**Finding a crystal with a set ionisation energy among films with (110) faces**

There are 11 candidates, all films with (110) faces. The goal is an ionisation energy of 4.485 eV, with a tolerance of 0.070 eV. Calculations use WC in SIESTA, one crystal at a time. The geometries are PBE-relaxed.

Known values of the band gap, from earlier calculations, are as follows:

```
candidate        crystal structure                     film  band gap (eV)
PbSe(110)                rock salt                   13.2 Å           0.93
Y2Si2O7(110)                     –   11 Å, O at the surface           4.33
Ba2ZnMoO6(110)               Fm-3m                    8.7 Å           1.56
SiGe(110)              zinc blende          9.9 Å, H-capped           1.10
HfReTe2S2(110)                Imm2                   10.5 Å           0.21
SnC(110)               zinc blende          5.4 Å, H-capped           2.31
HfSnS4(110)                 I4_1/a                    8.8 Å           0.91
SiGeSn2(110)                  Imm2         12.4 Å, H-capped           0.58
AlP(110)               zinc blende                    5.8 Å           0.32
HfTiNi2Sn2(110)             Pmn2_1                    3.8 Å           0.16
Y2Si2SeO6(110)                   –  11 Å, Se at the surface           3.89
```

The choice is guided by earlier results for films with (110) faces. There, a larger band gap usually means a higher ionisation energy.

1. The opening candidate, PbSe(110), yields 4.612 eV.
2. The result exceeds the target. So the search moves to a smaller band gap, picking SiGeSn2(110) (0.58 eV). The result is 4.539 eV.

This crystal fits the requirement. No further candidates are needed.